Finding the share of C replaced by N that gives NbC (rock salt) a chosen mean nearest-neighbour distance

The task: find the share of C replaced by N at which NbC (rock salt) has a mean nearest-neighbour distance of 2.234 Å, to within 0.002 Å. We compute with PBE in VASP. The set of possible settings consists of 0, 25, 50, 75 and 100 % and nothing in between.

We begin with 75 %. The result is 2.217 Å.

Since the value is too low and the direction unknown, we add a run at 25 %. It returns 2.233 Å. This matches the target 2.234 Å within the tolerance, so no further run is needed. The search uses two runs.